Thickness of a film with (001) faces as a handle on the mean nearest-neighbour distance of Ta (bcc)

We look for the thickness of a film with (001) faces that gives Ta (bcc) a mean nearest-neighbour distance of 2.7914 Å, within 0.0040 Å, using PBEsol calculations in VASP. Keep in mind that calculations are possible at 4.9, 9.8, 14.8 and 19.7 Å only.

We start at 4.9 Å and obtain 2.7202 Å. Since the starting setting was an extreme one and its result came out too low, the search can only move in one direction. Trying 14.8 Å gives 2.7887 Å. With this, the result is within the tolerance and we stop after two runs.